For Li2ZrN2 (P-3m1), the biaxial strain in the (0001) plane is sought at which the band gap comes to 2.05 eV, within 0.01 eV. Each run is a calculation with r2SCAN in VASP 6.6.1. The set of settings at which calculations were possible is limited to -1.6, -0.8, 0, +0.8 and +1.6 %.

The first calculation, at 0 %, gives 2.11 eV.

The result exceeds the target, but one run alone does not show which way to move. A second run at -1.6 % gives 1.98 eV.

The last two results, joined by a straight line, indicate a setting of about -0.74 %. The next run uses the closest available value, -0.8 %, and gives 2.05 eV.

This lies within the tolerance around the target of 2.05 eV, and the search ends after three runs.

A summary of all runs, in the sequence in which they were made, is provided below.

| strain (%) | band gap (eV) |
|---|---|
| 0 | 2.11 |
| -1.6 | 1.98 |
| -0.8 | 2.05 |